Adjusting the biaxial strain in the (001) plane to reach a target transverse speed of sound in GeO2 (rutile)

For GeO2 (rutile), we want to find the biaxial strain in the (001) plane at which the transverse speed of sound comes to 4.58 km/s, within 0.01 km/s. We answer this with calculations using PBEsol in Quantum ESPRESSO. We cannot choose any setting we like here. The only ones we can run are -1.5, 0, +1.5 and +3 %.

As a starting point we choose 0 %, and the calculation gives 4.64 km/s. The value is above the target. With only one result, we do not yet know which direction lowers it, so we try +3 % next and get 4.47 km/s. The last two runs define a straight line, and that line reaches the target near +1.1 %. The closest setting on offer is +1.5 %. It gives 4.58 km/s. That result lies within the tolerance, and we can stop here. The search took three runs.